Among 11 crystals of four elements, we look for one with a minimum direct gap of 0.80 eV, within 0.10 eV, calculating the minimum direct gap with PBE in GPAW 26.7.0 for one candidate at a time.

The table below gives the mean atomic mass of each candidate, which is known beforehand.

```
candidate,structure,mean atomic mass (u)
NaScTeS,R3m,57
ZnCd3Se2S2,P3m1,78
MgCdHF3,Cmcm,32
ScTaPb2O6,Pmm2,74
AlIn3AsP3,Pm,67
TiSiCO6,P2,20
BaHf2SnO6,Pmm2,71
MgCdSeS,R3m,62
TiSiPb2O6,P4/mmm,59
Ca2ZrHfO6,I4/m,45
ZnSn2PbO6,Cm,61
```

Earlier work on crystals of four elements shows that their mean atomic mass and minimum direct gap mostly move in opposite directions: a higher mean atomic mass tends to mean a smaller minimum direct gap. This informs our choice. Calculating ZnSn2PbO6 first, we find a minimum direct gap of 2.05 eV. The value lies above the target, so we move to ZnCd3Se2S2, whose higher mean atomic mass of 78 u should help. It gives 0.72 eV. This meets the target of 0.80 eV within the tolerance, so the search ends with this crystal.